**A crystal with a chosen maximum zone-centre phonon frequency without LO shift from among crystals that contain aluminium**

Among 10 crystals that contain aluminium, we look for a maximum zone-centre phonon frequency without LO shift of 412 cm⁻¹, allowing 20 cm⁻¹. Candidates are calculated one after another with r2SCAN in the unnamed plane-wave code.

Earlier calculations provide the following mean nearest-neighbour distances for the candidates.

| candidate | mean nearest-neighbour distance (Å) |
|---|---|
| AlN (wurtzite) | 1.89 |
| Al3BiO6 (R3) | 1.92 |
| Al2In2BiAs3 (Amm2) | 2.56 |
| Al3SbAsP (P3m1) | 2.45 |
| Ga3AlAs4 (R3m) | 2.45 |
| Al5AsN4 (I-4) | 1.95 |
| Al5InSb6 (P31m) | 2.68 |
| ScAlO3 (R3c) | 1.91 |
| Al3GaO6 (R3) | 1.87 |
| YScAl2O6 (Imm2) | 1.93 |

We are guided by a trend from earlier results for crystals that contain aluminium: a larger mean nearest-neighbour distance mostly comes with a lower maximum zone-centre phonon frequency without LO shift.

The first candidate is Al5AsN4, with a maximum zone-centre phonon frequency without LO shift of 674 cm⁻¹. To bring the value down, the search moves to a larger mean nearest-neighbour distance and takes Al3SbAsP (2.45 Å), which gives 423 cm⁻¹. This crystal is the one we were looking for, and the search ends here after two runs.